Using PBE in VASP, the density of 10 crystals of space group P4/mmm that contain sulfur is calculated one candidate at a time until one lies within 0.100 g/cm³ of 2.638 g/cm³.

The known mean atomic mass of the candidates is as follows.

| candidate | mean atomic mass (u) |
|---|---|
| BaLaS | 102.77 |
| Ge2Bi2S | 119.06 |
| RbTaS2 | 82.63 |
| BiS4 | 67.44 |
| GaS2 | 44.61 |
| InCdS2O | 61.47 |
| HfWS5 | 74.66 |
| Mg2ZnS3 | 35.03 |
| CdS | 72.23 |
| BeSn2S3 | 57.10 |

Among crystals of space group P4/mmm that contain sulfur, a higher mean atomic mass has mostly gone with a higher density in earlier results, and the search uses this as a guide.

The search begins with BiS4. Its density is 3.401 g/cm³. This lies above the target. With its lower mean atomic mass of 57.10 u, BeSn2S3 is calculated next and gives 4.687 g/cm³. Contrary to the rule of thumb, BeSn2S3 lies further from the target. The mean atomic mass alone does not decide the result, and the search goes on. Being above the target, this calls for a lower mean atomic mass. Mg2ZnS3, at 35.03 u, gives 2.607 g/cm³. The crystal matches the target value 2.638 g/cm³ within the tolerance, which ends the search.